Task: among 11 crystals of three elements, find one with a minimum direct gap of 2.3 eV ± 0.1 eV. Candidates are calculated one by one with PBEsol in VASP. The formation energy of each candidate, taken from earlier calculations, is listed below.

| candidate | structure | formation energy (eV/atom) |
|---|---|---|
| TiSiO4 | P-3m1 | -2.90 |
| Si3SnO8 | C2 | -2.50 |
| CrPbO4 | P2_1/c | -1.72 |
| Y2In3N5 | I4/mmm | -0.67 |
| CaBe2As2 | P-3m1 | -0.63 |
| Y3NbO7 | Cmcm | -3.46 |
| ScNbO4 | I-4m2 | -3.17 |
| K3SbTe4 | I-43m | -0.62 |
| Ga3As2P | I-4m2 | -0.34 |
| TiRuO3 | R3c | -2.12 |
| NaTaO3 | cubic perovskite | -2.71 |

Among crystals of three elements, earlier results indicate that a higher formation energy mostly goes with a smaller minimum direct gap. The choice of candidates was guided by this.

1. First run, Ga3As2P: minimum direct gap 0.8 eV.
2. Too low. Next is TiRuO3, whose formation energy is lower (-2.12 eV/atom). Result: 0.3 eV.
3. Contrary to expectation, TiRuO3 lies further from the target. So the formation energy alone does not decide the outcome, and the search goes on. Since the result is too low, Y3NbO7 follows, its formation energy being lower at -3.46 eV/atom. It gives 3.0 eV.
4. From a straight line through the latest two points, a formation energy of about -3.11 eV/atom is expected. ScNbO4 (-3.17 eV/atom) is calculated next: 2.3 eV.

With this result the search ends, since this crystal is the one being looked for.